**Search over biaxial strain in the (001) plane for a target mean nearest-neighbour distance of Mg3ZnSeS3 (Pmm2)**

The aim was to find the biaxial strain in the (001) plane at which the mean nearest-neighbour distance of Mg3ZnSeS3 (Pmm2) reached 2.4061 Å, within 0.0006 Å. Each run was a WC calculation in SIESTA. The settings open to the runs were limited to -3, -2, -1 and 0 %.

At 0 %, the first result was 2.4180 Å. The value so far was too high. Since stretching a crystal usually moves its atoms apart, the next run used -1 %, which gave 2.4143 Å. A linear estimate from the last two runs put the target at about -3.2 %, so the next run was at -3 %, the closest setting available. It gave 2.4059 Å. That value was close enough to 2.4061 Å, and the search stopped there, having taken three runs.